Which of these 9 crystals with the rock-salt structure has a Fermi velocity of 6.5 ×10⁵ m/s, within 0.2 ×10⁵ m/s? The Fermi velocity is calculated for one candidate at a time with vdW-DF-cx in VASP 6.6.1. From earlier calculations, we already know the volume per atom of every candidate. The table lists them.

```
candidate  volume per atom (Å³)
BeTe                     19.101
CoO                       9.014
ScBi                     26.407
TaC                      11.055
SiSn                     22.088
InTe                     29.583
InSe                     24.853
VC                        8.846
MoP                      14.860
```

In earlier results for crystals with the rock-salt structure, the Fermi velocity was mostly higher where the volume per atom was larger. This helps decide which candidate to try. The search opens with MoP, whose Fermi velocity is 3.8 ×10⁵ m/s. The result is too low. We move to SiSn, whose volume per atom is larger at 22.088 Å³, and get 12.7 ×10⁵ m/s. The linear estimate is a volume per atom of about 17.053 Å³. BeTe, whose volume per atom is 19.101 Å³, comes nearest and gives 6.7 ×10⁵ m/s. This is the one. No further candidates are needed.